### TiCu4S4 (I-42m): adjusting pressure to reach a given volume per atom

At what pressure does the volume per atom of TiCu4S4 (I-42m) reach 15.8 Å³, within 0.1 Å³? We answer this with MACE-MPA-0 calculations in MACE 0.3.16. Only 0, 5, 10 and 20 GPa can be used as settings for the runs.

The first run, at 20 GPa, gives 14.7 Å³. The value so far is too low. Since pressure lowers the volume per atom, the next run uses 10 GPa, which gives 15.8 Å³. Close enough to 15.8 Å³, so the search is complete.